## Target band gap within crystals that contain yttrium

The question is which of 12 crystals that contain yttrium reaches a band gap of 3.67 eV, within 0.10 eV. Candidates are calculated one after another using PBEsol in Quantum ESPRESSO. The candidates, with mean nearest-neighbour distance as known from earlier calculations:

| candidate | structure | mean nearest-neighbour distance (Å) |
|---|---|---|
| LaY | WC type | 3.578 |
| YScB2O6 | R-3 | 1.545 |
| YAs | rock salt | 2.875 |
| YAl2InN4 | P3m1 | 1.984 |
| Y2GaInN4 | R3m | 2.306 |
| YPb2PS6 | Fm-3m | 2.472 |
| YMgTl | P-62m | 2.991 |
| NaYSO | P3m1 | 2.265 |
| Ca2YPC | P4/mmm | 2.576 |
| Y4AsPS3 | P-6m2 | 2.707 |
| YAgSe2 | P3m1 | 2.643 |
| LaYGa2O6 | Fm-3m | 2.074 |

Among crystals that contain yttrium, a larger mean nearest-neighbour distance has mostly gone with a smaller band gap in earlier results, so that guides which candidate to try. The first candidate is LaY. Its band gap comes out as 0.00 eV. That is below the target, so the next candidate should have a smaller mean nearest-neighbour distance: YPb2PS6, whose mean nearest-neighbour distance is 2.472 Å. It gives 0.00 eV. Since the value is too low, YScB2O6 is tried next for its smaller mean nearest-neighbour distance of 1.545 Å. It gives 4.59 eV. The value lies above the target. A larger mean nearest-neighbour distance is called for, and YAl2InN4, at 1.984 Å, gives 1.30 eV. Ending the search here. From the results so far and the guiding rule, the wanted crystal should have its mean nearest-neighbour distance between 1.545 Å and 1.984 Å. No candidate left untried falls between these values. Closest so far: YScB2O6 at 4.59 eV.